The aim is to find which of 17 crystals of space group C2/c that contain oxygen has a density of 4.86 g/cm³, to within 0.10 g/cm³. The density is calculated for one candidate at a time with rigid-ion Morse in LAMMPS.

For each candidate, the mean atomic mass is available in advance, as follows.

```
candidate,mean atomic mass (u)
SiGeO4,27.45
LiAlSi2O6,18.61
MgSiO3,20.08
SiGe2SnO8,35.00
SrNiSi2O6,29.85
CaMgSi2O6,21.65
Mg2ZnO3,27.00
CaSi2O5,22.03
TiSi2O6,22.23
MgZnSi2O6,24.18
Ba2MnO3,62.93
Ge2SnO6,40.00
SnSiO4,35.13
CaTiSiO5,24.50
CaNiSi2O6,25.09
Al2SiO5,20.26
CaSn2O5,44.69
```

Among crystals of space group C2/c that contain oxygen, a higher mean atomic mass has mostly gone with a higher density in earlier results. This trend is used to choose which candidate to try.

Ba2MnO3 is taken first, and its density is 5.71 g/cm³.

With the value above the target, a candidate with a lower mean atomic mass is needed, and CaSn2O5 (44.69 u) gives 5.22 g/cm³.

Linear estimate from the last two results: mean atomic mass about 31.29 u. Closest remaining candidate: SrNiSi2O6, at 29.85 u. Result: 4.22 g/cm³.

Drawing a straight line through the two latest results gives a mean atomic mass of about 39.35 u. Ge2SnO6, with 40.00 u, is the nearest of those remaining and gives 4.85 g/cm³.

The result is within tolerance of the target, which identifies this as the crystal sought.